Search among indium-doped crystals for a specified substitution energy

The aim is to identify which of 12 indium-doped crystals has a substitution energy of 2.240 eV, within 0.100 eV. The substitution energy is calculated for one candidate at a time with PET-OMat-S in UPET. The distance to the site's neighbours of each candidate is known from earlier calculations and is listed below.

| candidate | crystal structure | defect | mean distance to neighbours (Å) |
|---|---|---|---|
| TaNbSi2C4 | P3m1 | In-doped, cell of 32 atoms | 2.210 |
| Ag | fcc | In-doped, cell of 27 atoms | 2.962 |
| ZnSnO3 | R-3 | In-doped, cell of 40 atoms | 2.199 |
| Ge2Sn | P3m1 | In-doped, cell of 24 atoms | 2.636 |
| Si3N4 | I-43d | In-doped, cell of 28 atoms | 2.084 |
| Si3Ge12Sn | Pm | In-doped, cell of 32 atoms | 2.658 |
| Al4C3 | R-3m | In-doped, cell of 63 atoms | 2.083 |
| PtSb2 | Pa-3 | In-doped, cell of 24 atoms | 2.792 |
| Co4Si3Ge | R3 | In-doped, cell of 32 atoms | 2.663 |
| AlGa5As6 | P3m1 | In-doped, cell of 48 atoms | 2.615 |
| LaAl2Ge2 | P-3m1 | In-doped, cell of 30 atoms | 2.711 |
| AgSnSe2 | R-3m | In-doped, cell of 28 atoms | 2.846 |

In earlier results for indium-doped crystals, the distance to the site's neighbours and the substitution energy mostly move in opposite directions: a larger distance to the site's neighbours goes with a lower substitution energy. This trend is used in selecting the next candidate.

In-doped Co4Si3Ge was calculated first and yielded 1.455 eV. Being below the target, the result points to a smaller distance to the site's neighbours. For In-doped AlGa5As6 (distance to the site's neighbours 2.615 Å), the calculation gave 0.377 eV. Contrary to expectation, In-doped AlGa5As6 gave a result further from the target, so the distance to the site's neighbours cannot serve as the sole guide. Further candidates are considered. As the last result is too low, In-doped ZnSnO3, with a smaller distance to the site's neighbours (2.199 Å), was calculated next and gave 1.394 eV. To bring the value up, the next pick had a smaller distance to the site's neighbours. It was In-doped Al4C3, whose distance to the site's neighbours was 2.083 Å, and the result was 2.242 eV. The target of 2.240 eV is thereby met within the tolerance, and this crystal is identified as the one sought.